The goal is a volume per atom of 13.20 Å³ for TaNbGaCo3 (P-6m2), with a tolerance of 0.01 Å³, and the setting we vary is the strain along [0001] under uniaxial stress. Each run is a PBE calculation in VASP. The set of possible runs is limited to -2.4, -1.6, -0.8 and 0 %.

Starting at 0 %, the result is 13.25 Å³. The value so far is too high. We know that stretching a crystal usually gives it more volume, so the next setting should lie on the side that corrects this. That points to -1.6 %, which gives 13.17 Å³. If we draw a straight line through the last two runs, it reaches the target at about -1.00 %. The nearest setting we can use is -0.8 %, and that gives 13.20 Å³. This result is within the tolerance, which ends the search.